Calculations with PBEsol in GPAW were used to find at which biaxial strain in the (0001) plane the volume per atom of GeTe (R3m) came to 25.648 Å³, within 0.040 Å³. The available settings were limited to -2.4, -1.6, -0.8 and 0 %, and no runs were made at other values.

The search began at 0 %, where the calculation gave 25.989 Å³. −0.8 % was tried next and gave 25.765 Å³. It had been chosen because the value was too high and because stretching a crystal usually gives it more volume.

The change was in the right direction but too small. A run further along, at −1.6 %, gave 25.544 Å³. The results for the neighbouring settings −1.6 % and −0.8 % lay on either side of 25.648 Å³, and both were outside the tolerance. The closest was 25.544 Å³, obtained with −1.6 %. Interpolating linearly between the two results gave about −1.22 % for the target.